### Setting the minimum direct gap of PbTe (NiAs type): a search over strain along [0001] under uniaxial stress

The question is which strain along [0001] under uniaxial stress brings the minimum direct gap of PbTe (NiAs type) to 1.119 eV, within 0.010 eV. Calculations with PBEsol0 in PySCF answer it. All crystal structures come from a prior relaxation with HSE06. The available settings are limited to -1, 0, +1 and +2 %.

The first run, at 0 %, gives 1.017 eV. This is below the target. To find which way to go, a second run follows at +2 %. It gives 1.143 eV. Bracketed by 0 % and +2 %. The run at +1 % gives 1.080 eV. The search ends without a match. Settings +1 % and +2 % are adjacent and bracket the target of 1.119 eV. Neither result is within tolerance. Closest: +2 %, with 1.143 eV. A straight line between them gives about +1.6 %.